Calculations with PBEsol, performed in VASP, are used to determine the share of Zn replaced by Cd at which the volume per atom of ZnS (zinc blende) equals 20.38 Å³ to within 0.30 Å³. Calculations are available only at the following settings: 0, 25, 50, 75 and 100 %.

At 50 %, the initial calculation yields 21.87 Å³.

The value is too high. Since one run alone does not indicate the direction, a further calculation is performed at 25 %. It yields 20.53 Å³.

This value satisfies the tolerance, and the search therefore ends.